The volume per atom of Ir (fcc) is to be brought to 11.3 Å³, within 0.1 Å³, by varying the share of Ir replaced by Cu. Each run is a PET-OMAD-S calculation in UPET. Runs are possible only at the following settings: 0, 25, 50, 75 and 100 %.

First run: 25 %, giving 13.6 Å³. Too high. With one run the direction is unknown, so a second run is made at 50 %. It gives 12.9 Å³. Not far enough yet. At 100 %, further in the same direction, the result is 11.3 Å³. That is within the tolerance. The search stops here, after three runs.